We ask which of 12 crystals that contain tin has a Debye temperature of 266 K, within 10 K. The Debye temperature is calculated with PET-MAD-S 1.6 in UPET, one candidate at a time.

The table below lists the mean atomic mass of each candidate, which is already known.

| candidate | mean atomic mass (u) |
|---|---|
| InAg7Au2Sn2 (Amm2) | 125.1 |
| Si4GeSnC2 (Pm) | 41.0 |
| Si9GeSn2 (Fmm2) | 46.9 |
| Sn3P4 (P6_3/m) | 68.6 |
| Si3SnC4 (Pmm2) | 31.4 |
| Sn3TeSe2 (C2/c) | 106.9 |
| Cd4Ge3SnAs8 (C2) | 86.6 |
| SnF2 (fluorite) | 52.2 |
| HgSnPN (P3m1) | 91.1 |
| GaAg2Sn (P-6m2) | 101.0 |
| K2Sn2SbP (P3m1) | 78.1 |
| ZnSnSbAs (P-4) | 95.2 |

Earlier results give a useful pointer here: among crystals that contain tin, those with a higher mean atomic mass tend, in most cases, to have a lower Debye temperature. The first candidate is ZnSnSbAs, and its Debye temperature comes out as 243 K. As the value is too low, the next candidate should have a lower mean atomic mass. For HgSnPN, with 91.1 u, the calculation gives 228 K. For HgSnPN, the value moved the wrong way despite its mean atomic mass, which shows that other factors play a part. The search goes on. Being below the target, this result leads us to Cd4Ge3SnAs8, which has a lower mean atomic mass of 86.6 u. The calculation returns 250 K. This is too low, so a crystal with a lower mean atomic mass is chosen next: K2Sn2SbP, with a mean atomic mass of 78.1 u. It gives 216 K. Contrary to the expected tendency, K2Sn2SbP lies further from the target. The mean atomic mass alone does not decide the outcome, and we continue. Since the value is too low, we move to a crystal with a lower mean atomic mass, namely Sn3P4 at 68.6 u. Its result is 235 K. Fitting a straight line to the last two results places the target at a mean atomic mass of about 53.1 u. Among those left, SnF2 with 52.2 u comes closest, and the calculation returns 267 K. That crystal meets the target within the tolerance, so the search concludes here, having taken six runs.